# Selecting from crystals that contain oxygen by volume per atom

Among 11 crystals that contain oxygen, one with a volume per atom of 10.29 Å³, within 0.20 Å³, is sought. The volume per atom is obtained with PBE+U in VASP, one candidate per run.

The following table gives the known mean atomic mass of each candidate.

```
candidate    structure  mean atomic mass (u)
Sr4NiCuO6         Cmcm                    47
LiScVO4           Imma                    24
VAg2O2F            P-1                    53
Co2TeS2O8         C2/c                    34
Ca3CrCdO6         R-3c                    35
Li2MnCrO4         C2/c                    23
Ca6FeCo3O12        R32                    30
La3CoO6         Cmc2_1                    57
GaInNi2O5     P6_3/mmc                    42
LaYNi2O6        Pmc2_1                    44
Cr3PbO4F6        Fm-3m                    39
```

Earlier results for crystals that contain oxygen show that those with a higher mean atomic mass mostly have a larger volume per atom. This guides the choice of the next candidate.

The search starts with LaYNi2O6, which gives 11.44 Å³. Since the value is above the target, a crystal with a lower mean atomic mass is chosen next. This is Cr3PbO4F6 (39 u), which gives 10.36 Å³. This crystal meets the target, which ends the search.